## Pressure as a control on the lattice parameter a of BeSO4 (I-4)

We ask at which pressure the lattice parameter a of BeSO4 (I-4) reaches 4.346 Å, within 0.010 Å, and answer this with PBEsol calculations in Quantum ESPRESSO. Calculations are available only at the following settings: 0, 1.5, 3 and 4.5 GPa.

The first run, at 4.5 GPa, gives 4.262 Å. The current value is too low, and the physics offers a clear guide here: pressure usually shortens the lattice parameters. Following this, the search turns to 1.5 GPa, where the value is 4.427 Å. From a linear estimate based on the last two runs, the target should lie near 3.0 GPa. A run at the nearest available setting, 3 GPa, gives 4.339 Å. With the result now inside the tolerance, the search ends. It required three runs in all.